In this exercise we look for the strain along [1-100] under uniaxial stress at which B (R-3m) has a density of 2.512 g/cm³, within 0.006 g/cm³. The calculations are done with PET-MAD-S 1.6 in UPET 0.3.1. We are restricted to the settings -3, -1.5, 0, +1.5 and +3 %, and no other runs can be performed.

Starting at +3 %, we find 2.458 g/cm³. At this stage the value is too low. It is known that stretching a crystal usually lowers its density, and so the setting 0 % should bring the value closer to the target. The run gives 2.516 g/cm³. That is close enough to 2.512 g/cm³ to meet the tolerance, and the search is therefore finished. By interpolation between the runs, the exact target of 2.512 g/cm³ corresponds to about +0.21 %.